# The maximum zone-centre phonon frequency without LO shift of ZrO2 (P2_1/c) as a function of the shear strain between [010] and [001]

The target is a maximum zone-centre phonon frequency without LO shift of 745 cm⁻¹ for ZrO2 (P2_1/c), with a tolerance of 1 cm⁻¹. The setting to be varied is the shear strain between [010] and [001]. All runs use PBEsol in the unnamed plane-wave code. Calculations are available only at the following settings: 0, +2.25, +4.5 and +6.75 %.

A first calculation at 0 % yields 736 cm⁻¹. The value from the first run is too low. That run used the outermost setting, so nothing lies further in that direction. We therefore turn to +4.5 %, and obtain 742 cm⁻¹. The last two runs define a straight line. It meets the target at roughly +6.8 %. The closest setting available is +6.75 %, with a result of 749 cm⁻¹. Neither +4.5 % nor +6.75 % gives a result within the tolerance, although the target of 745 cm⁻¹ lies between them. No other setting lies in between. The closest result is 742 cm⁻¹, from +4.5 %. A straight line between the two points meets the target near +5.5 %.